## Search among films that contain tungsten for a given density of states near the Fermi level

Target: density of states near the Fermi level of 0.58 states/eV per atom, within 0.02 states/eV per atom, among 13 films that contain tungsten. Method PBEsol, program Quantum ESPRESSO, one candidate per run. For reference, the mean nearest-neighbour distance of each candidate, known from previous calculations, is tabulated here.

```
candidate       crystal structure    film  mean nearest-neighbour distance (Å)
TiRh2W(110)                P4/mmm   5.9 Å                                2.569
AgW2(001)                    Fmmm   6.9 Å                                2.694
W2C(001)                     Pbcn  10.4 Å                                2.080
WMo6(11-20)                   R-3   5.9 Å                                2.584
TaW3(010)                    Cmmm   6.8 Å                                2.709
Ta2WSi6(001)                 C222   6.5 Å                                2.561
WMoSi2Ge2(100)               C2/m  12.0 Å                                2.591
WSiGe(100)                   I4mm   4.9 Å                                2.512
RuWO4(010)                   Cmmm   6.8 Å                                1.943
NiW3(111)              Cu3Au type   4.5 Å                                2.586
VWMoSi6(100)                 Fmm2   6.7 Å                                2.519
WP(11-20)                 WC type   6.4 Å                                2.404
TiW(100)                     Cmmm   9.4 Å                                2.646
```

Earlier results for films that contain tungsten show that those with a larger mean nearest-neighbour distance mostly have a higher density of states near the Fermi level. This trend, which holds for films that contain tungsten, was used to guide the choice.

First run, Ta2WSi6(001): density of states near the Fermi level 0.78 states/eV per atom.

Above target, hence a candidate with a smaller mean nearest-neighbour distance: WP(11-20) (mean nearest-neighbour distance 2.404 Å) gives 0.60 states/eV per atom.

This crystal is the one sought, and the search ends here.